Aim: among 8 crystals that contain gallium, find one with a cohesive energy of 2.9 eV/atom (tolerance 0.1 eV/atom). Each candidate is calculated in turn with r2SCAN, using VASP. All crystal structures had first been relaxed with HSE06. Each candidate's mean atomic mass, known beforehand, is listed below.

```
candidate           mean atomic mass (u)
Ga2SbP (P-4m2)                     73.05
GaCuS2 (R-3m)                      49.35
GaCuO2 (R-3m)                      41.32
GaSb (zinc blende)                 95.74
GaP (zinc blende)                  50.35
AgGaS2 (P3m1)                      60.43
GaCdAsS (R3m)                      72.28
GaAgO2 (R-3m)                      52.40
```

Guide for the search: among crystals that contain gallium, the mean atomic mass and the cohesive energy have mostly moved in opposite directions in earlier results, a higher mean atomic mass going with a lower cohesive energy.

For GaP, taken first, the calculated cohesive energy is 3.6 eV/atom. The value is too high, so the next pick has a higher mean atomic mass. GaCdAsS, with 72.28 u, gives 3.1 eV/atom. Going to a higher mean atomic mass because the value is too high: Ga2SbP, mean atomic mass 73.05 u, result 3.2 eV/atom. This went the wrong way. Ga2SbP does not follow the rule, so there is more to it than the mean atomic mass. Search continues. Going to a higher mean atomic mass because the value is too high: GaSb, mean atomic mass 95.74 u, result 2.9 eV/atom. This crystal meets the target of 2.9 eV/atom. Search ended after four runs.